Selection among crystals of two elements by band gap

Problem: from 13 crystals of two elements, find a crystal with a band gap of 4.68 eV (tolerance 0.20 eV). The band gap is computed with PBEsol in the unnamed plane-wave code for one candidate at a time.

The following table gives the known mean atomic mass of every candidate.

<table>
<tr><th>candidate</th><th>structure</th><th>mean atomic mass (u)</th></tr>
<tr><td>Hf2Si</td><td>I4/mcm</td><td>128.35</td></tr>
<tr><td>NiGe</td><td>Cmcm</td><td>65.66</td></tr>
<tr><td>CuCl</td><td>P3_121</td><td>49.50</td></tr>
<tr><td>Ga2O3</td><td>R-3m</td><td>37.49</td></tr>
<tr><td>AlN</td><td>Fm-3m</td><td>20.49</td></tr>
<tr><td>RuS3</td><td>P2_1/m</td><td>49.31</td></tr>
<tr><td>Si3Br</td><td>P4/mmm</td><td>41.04</td></tr>
<tr><td>TiO2</td><td>Cm</td><td>26.62</td></tr>
<tr><td>CuAu3</td><td>Cu3Au type</td><td>163.61</td></tr>
<tr><td>TaN</td><td>I4_1md</td><td>97.48</td></tr>
<tr><td>CrO3</td><td>Ama2</td><td>25.00</td></tr>
<tr><td>ScF3</td><td>ReO3 type</td><td>25.49</td></tr>
<tr><td>SnO2</td><td>P4_2/mnm</td><td>50.24</td></tr>
</table>

For crystals of two elements, earlier results suggest that a higher mean atomic mass usually comes with a smaller band gap, so the choice follows that trend.

1. For Si3Br, chosen first, the result is 0.00 eV.
2. This is too low, so a crystal with a lower mean atomic mass is taken next: AlN, with 20.49 u. It gives 4.55 eV.

Since this value is within the tolerance of the target, the crystal is the one sought, found after two runs.